Calculations with PBEsol in SIESTA were performed for one candidate at a time, to identify which of 12 films that contain iron has a net spin moment per atom of 1.288 μB within 0.050 μB. For each candidate, the density of states near the Fermi level is available from earlier calculations and is given in the following table.

```
candidate        crystal structure                    film  DOS within 0.2 eV of the Fermi level (states/eV per atom)
Fe2O3(10-11)                  R-3c                   7.8 Å                                                      0.625
Na2CdFeAs2(001)              P-4m2                   7.2 Å                                                      0.690
Fe2Si(11-20)                 P-3m1                   3.9 Å                                                      0.854
FePd(10-10)                   R-3m                   5.4 Å                                                      0.881
FeNi3(100)                    Pmmn                   4.0 Å                                                      1.257
LaFeGe3(100)                  I4mm                   4.3 Å                                                      0.749
FeRu2Sn(110)               Heusler                   6.5 Å                                                      1.058
FeCo2Si(110)               Heusler                   3.9 Å                                                      0.811
FeB4(010)                     Pnnm                   7.9 Å                                                      0.331
AlFeCoNi(110)                 P4mm                   4.1 Å                                                      0.674
Fe2Co(100)                    Fmmm                   5.6 Å                                                      1.106
LaFe2BiP(101)                    –  7 Å, Bi at the surface                                                      0.632
```

The choice of candidates relied on earlier results for films that contain iron, in which the net spin moment per atom is mostly larger where the density of states near the Fermi level is higher.

For LaFe2BiP(101), the first candidate, the calculated net spin moment per atom is 0.723 μB. The value lies below the target. Fe2Si(11-20), whose density of states near the Fermi level is higher at 0.854 states/eV per atom, was calculated next and gives 1.321 μB. This crystal is the one sought, and the search ends after two runs.